Finding the isotropic strain that gives PbS (rock salt) a chosen shortest interatomic distance

We want the isotropic strain at which PbS (rock salt) has a shortest interatomic distance of 2.960 Å, with a tolerance of 0.004 Å. Each run is an r2SCAN calculation in the unnamed code. For this question, the set of allowed settings is fixed: -3, -2.5, -2, -1.5, -1, -0.5 and 0 %.

Run 1 is at 0 % and gives 2.987 Å. At this point the result is too high. It is known that stretching the lattice lengthens the bonds. Applying this, the next setting is −0.5 %, and the run gives 2.972 Å. The linear estimate from the last two runs is about −0.90 %. At −1 %, the nearest available setting, the result is 2.957 Å. This result is within the tolerance, and the search ends after three runs.